At what biaxial strain in the (001) plane does NaV4SbO12 (P-1) get a band gap of 1.51 eV, within 0.01 eV? Calculations with PBEsol in VASP answer that. Runs were only possible at 0, +1, +2 and +3 %, so the answer is limited to those points.

First try: 0 %, which gives 1.39 eV. With the first run at the end of the range already too low, the search could only move one way. Running +2 % gave 1.51 eV. That matches 1.51 eV within tolerance, so the search is done.